# Using thickness of a film with (001) faces to adjust the work function of MoGe2 (Pnma)

The question is this. At which thickness of a film with (001) faces does the work function of MoGe2 (Pnma) reach 4.020 eV, within 0.006 eV? We answer it with calculations using PBEsol in GPAW. The available settings are limited to 4.3, 8.5, 12.8 and 17.1 Å. Other settings cannot be computed.

A first calculation at 17.1 Å gives 4.000 eV. The opening run, at one extreme of the settings, fell short of the target. Because of this, only settings on one side are left. We try 8.5 Å next and obtain 4.043 eV. The runs at 8.5 Å and 17.1 Å bracket the target. A run at 12.8 Å, which lies between them, gives 4.020 eV. We are now within the tolerance, and the search is complete.